Finding the biaxial strain in the (0001) plane that gives InSb (wurtzite) a chosen density

For InSb (wurtzite) I look for the biaxial strain in the (0001) plane at which the density comes to 5.91 g/cm³, within 0.01 g/cm³, using LDA calculations in SIESTA. My calculations are limited to the following settings: -1.5, -1, -0.5 and 0 %.

To start, I take 0 % and get 5.78 g/cm³. The current result is too low. I use the fact that stretching a crystal usually lowers its density, so -0.5 % is the natural next step. It gives 5.82 g/cm³. Drawing a straight line through the last two results, I expect the target near -1.62 %. I take the closest available setting, -1.5 %, and get 5.91 g/cm³. This is near enough to 5.91 g/cm³, and the search is finished.